Among 10 crystals of space group R3m, we seek one with a maximum zone-centre phonon frequency without LO shift of 300.2 cm⁻¹, allowing a deviation of 7.0 cm⁻¹. Each candidate is calculated separately with r2SCAN, using VASP. The following table lists the candidates together with their bulk modulus, which earlier calculations had already provided.

```
candidate   bulk modulus (GPa)
GaInSb2                   47.2
MgHg3Se2S2                53.6
Mg2TeSe                   42.9
GaInP2                    75.6
AlN                      212.5
In2SbAs                   48.9
GaInAs2                   62.4
Cd2TeS                    43.0
Al2SbAs                   63.7
MgS                       61.0
```

The choice of candidates followed a trend seen in earlier results for crystals of space group R3m, where a higher bulk modulus mostly comes with a higher maximum zone-centre phonon frequency without LO shift.

A first calculation, for Cd2TeS, returns 256.8 cm⁻¹. The value falls short, so MgHg3Se2S2 is calculated next, as its bulk modulus of 53.6 GPa is higher. This gives 297.1 cm⁻¹. This crystal is therefore the one the search was looking for, found after two runs.